**Which biaxial strain in the (0001) plane gives AlGaIn2Sb4 (R3m) the wanted mean nearest-neighbour distance**

The target was a mean nearest-neighbour distance of 2.7192 Å for AlGaIn2Sb4 (R3m), within 0.0010 Å, reached by varying the biaxial strain in the (0001) plane. The calculations used PBEsol in VASP. Runs were possible only at 0, +1, +2 and +3 %.

Run 1 was made at 0 % and gave 2.7009 Å. The value so far was too low. Since stretching a crystal usually moves its atoms apart, the next run used +1 %, which gave 2.7103 Å.

A straight line through the two latest runs gave about +1.9 % for the target, so the next run was at +2 %, the closest available. It gave 2.7198 Å. That met the target of 2.7192 Å within the tolerance, which closed the search.